**Picking one of the crystals of space group Cmmm by its shear modulus**

We want to find, among 13 crystals of space group Cmmm, one with a shear modulus of 29 GPa, give or take 4 GPa. I calculate the shear modulus with SevenNet-l3i5 in SevenNet for one candidate after the other. We already have the formation energy of each candidate from earlier calculations. I have listed them here:

| candidate | formation energy (eV/atom) |
|---|---|
| Sc4Al2GaInN8 | -1.167 |
| Sn4TeSe3 | -0.390 |
| LuNbO4 | -3.020 |
| LaAl2Ni | -0.588 |
| Hf2SiGeO8 | -2.719 |
| Sr4MgZnN4 | -0.550 |
| TiSiO4 | -2.766 |
| Ta3NbC4 | -0.605 |
| MnWMoB2 | -0.451 |
| NbAsO4 | -1.770 |
| TaSbO4 | -2.048 |
| ZnCdH4 | 0.287 |
| SrLi2TaNbO7 | -2.707 |

In earlier results for crystals of space group Cmmm, the ones with a higher formation energy were mostly the ones whose shear modulus was lower, and that guided the order of the search. I started with SrLi2TaNbO7, which gave 71 GPa. That is too high, so the next candidate has a higher formation energy: NbAsO4, with -1.770 eV/atom. It gave 73 GPa. The result for NbAsO4 did not follow the rule of thumb and moved away from the target. The formation energy is clearly not the only thing that matters, so I kept going. Since the result is above the target, I moved to a higher formation energy and took Ta3NbC4 (-0.605 eV/atom), which gave 158 GPa. With Ta3NbC4, the result went the wrong way, which shows that the formation energy doesn't decide everything. I continued the search. Since the result is above the target, I moved to a higher formation energy and took ZnCdH4 (0.287 eV/atom), which gave 21 GPa. The value is too low, so the next choice was Sn4TeSe3, whose formation energy is lower at -0.390 eV/atom. It came out at 22 GPa. That is too low, so the next candidate has a lower formation energy: Sr4MgZnN4, with -0.550 eV/atom. It gave 30 GPa. That matches the target of 29 GPa within the tolerance, so this is the crystal I was looking for. It took six runs to find it.